Crystals that contain oxygen screened for lattice thermal conductivity at 300 K

We look for a lattice thermal conductivity at 300 K of 10 W/(m K), within 1 W/(m K), among 12 crystals that contain oxygen. Each candidate gets its own PBEsol calculation in the unnamed code. Earlier calculations give the transverse speed of sound for each candidate. The values are listed below.

```
candidate	structure	transverse speed of sound (km/s)
Mg3ZnGe2O8	R-3m	4.4
ZrTiO4	Pmc2_1	2.7
ZnCdO2	P3m1	1.9
LaTaO4	P2/c	2.8
Ga2O3	R-3c	3.9
ZnO	wurtzite	2.7
Ba2Nb2O7	C2/m	1.9
LaScO3	P-6m2	3.0
GeO2	Pbcn	4.6
Zn2GaIn3O8	R-3m	3.1
Sr2Nb2O7	C2/m	2.4
ZrO2	Pca2_1	4.1
```

The choice is guided by earlier results. For crystals that contain oxygen, a higher transverse speed of sound mostly means a higher lattice thermal conductivity at 300 K.

1. The first candidate is Sr2Nb2O7. Its lattice thermal conductivity at 300 K comes out at 3 W/(m K).
2. Too low. Next comes LaScO3, whose transverse speed of sound is higher at 3.0 km/s. Its result is 10 W/(m K).

LaScO3 gives 10 W/(m K) and meets the target. The search needed two runs.